The mean nearest-neighbour distance of AlCu (R-3m) as a function of the strain along [0001] under uniaxial stress

The question is at which strain along [0001] under uniaxial stress the mean nearest-neighbour distance of AlCu (R-3m) reaches 2.6147 Å, to within 0.0020 Å. Calculations with VASP at the PBEsol level are used to answer it. Calculations are, however, available only at -1.2, 0, +1.2 and +2.4 %, so the answer must be drawn from these settings alone.

The first run, at 0 %, gives 2.5812 Å.

It is known that stretching a crystal usually moves its atoms apart. As the result obtained so far is too low, the search moves accordingly to +2.4 %, where the value is 2.6143 Å.

With the target met to within the tolerance, nothing further is required.